Finding the biaxial strain in the (001) plane that gives Al4Co2RhRu (I4/mmm) a chosen mean nearest-neighbour distance

We seek the biaxial strain in the (001) plane at which Al4Co2RhRu (I4/mmm) has a mean nearest-neighbour distance of 2.5025 Å, to within 0.0020 Å, and determine it with HSE06 calculations in the unnamed code. We are restricted to the settings -1.5, -0.75, 0, +0.75 and +1.5 %, since these are the only ones for which calculations can be run.

We begin at -1.5 % and obtain 2.4776 Å.

The value so far is too low. Since stretching a crystal usually moves its atoms apart, the next setting lies on the side that corrects this, and it is 0 %. It gives 2.4966 Å.

A straight line through the last two runs reaches the target at about +0.47 %. The nearest setting available is +0.75 %, which gives 2.5064 Å.

The search ends without a setting that meets the tolerance. The neighbouring settings 0 % and +0.75 % give results on either side of 2.5025 Å, and of these +0.75 % comes closest, with 2.5064 Å. Interpolating linearly between them places the target at about +0.45 %.